The volume per atom of Au3PtSn2Bi2 (P3m1) should come to 24.57 Å³, within 0.03 Å³. I searched for the pressure that does this, using PBE in VASP. We can only run it at 0, 0.5, 1 and 2 GPa.

I began with a run at 0.5 GPa. It came out at 24.41 Å³. The value so far is too low. We know that pressure lowers the volume per atom. So I tried 0 GPa next. It gives 24.56 Å³. This lies within the tolerance of the target. The search took two runs.